It is asked which of 10 point defects in crystals that contain silicon has a maximum gap near the Fermi level of 2.843 eV, within 0.100 eV. The maximum gap near the Fermi level is calculated with r2SCAN in the unnamed code for one candidate at a time.

From earlier calculations, the distance to the site's neighbours is known for each of the candidates. The table below gives these values.

\begin{tabular}{lrrr}
\hline
candidate & crystal structure & defect & mean distance to neighbours (Å) \\
\hline
Zn2SiGeAs4 & I-4 & Al-doped, cell of 32 atoms & 2.44 \\
BeSiN2 & Pna2\_1 & Ge-doped, cell of 32 atoms & 1.84 \\
Y2Si2O7 & C2/m & B-doped, cell of 33 atoms & 1.49 \\
Si2Ge3SnN8 & Pm & S-doped, cell of 28 atoms & 2.29 \\
Si3GeO8 & P2/m & In-doped, cell of 48 atoms & 2.05 \\
RuSi & P2\_13 & Tc-doped, cell of 32 atoms & 2.70 \\
SiO2 & P4\_2/mnm & C-doped, cell of 48 atoms & 1.90 \\
CaFe2Si4O12 & C2 & F-doped, cell of 38 atoms & 1.63 \\
ZnSiN2 & Pna2\_1 & Sb-doped, cell of 32 atoms & 2.05 \\
Si3N4 & P6\_3/m & C-doped, cell of 42 atoms & 1.81 \\
\hline
\end{tabular}

In earlier results for point defects in crystals that contain silicon, the maximum gap near the Fermi level mostly falls as the distance to the site's neighbours rises, a larger distance to the site's neighbours going with a smaller maximum gap near the Fermi level. This trend guides the selection.

1. The first candidate is B-doped Y2Si2O7, for which a maximum gap near the Fermi level of 4.290 eV is obtained.
2. Since the value exceeds the target, a candidate with a larger distance to the site's neighbours is chosen, namely C-doped Si3N4 (1.81 Å). The calculation yields 2.785 eV.

This crystal is therefore the one that was sought, and the search ends.